This section searches 10 crystals that contain nickel for a longitudinal speed of sound of 6.344 km/s, within 0.100 km/s. Each candidate is calculated in turn with PET-OMat-S in UPET 0.3.1. For every candidate, the mean atomic mass is already known. It is given in the table below.

| candidate | structure | mean atomic mass (u) |
|---|---|---|
| Ni3Cu3Sn2 | Pmm2 | 75.52 |
| Al5Ni | P2/m | 32.27 |
| Al5Ni2 | R-3m | 36.04 |
| Mn2CoNi5 | Pmmm | 57.78 |
| CoNi3Si2Ge2 | Pm | 54.56 |
| FeNi6Pt | Cmcm | 75.39 |
| Ni2HgSe3 | P-3m1 | 92.48 |
| MnCo2Ni | Pmm2 | 57.87 |
| In2NiAg | Heusler | 99.05 |
| Co10NiIr | P3m1 | 70.02 |

For crystals that contain nickel, earlier results link mean atomic mass and longitudinal speed of sound. A higher value of one mostly comes with a lower value of the other. The choice of candidates follows this. A first calculation for Mn2CoNi5 yields a longitudinal speed of sound of 5.779 km/s. The target is higher than this. A lower mean atomic mass is needed. CoNi3Si2Ge2, with 54.56 u, yields 5.858 km/s. Too low a value calls for a lower mean atomic mass. The next candidate is Al5Ni2, at 36.04 u. The result is 6.361 km/s. This is within the tolerance. This crystal is the one sought.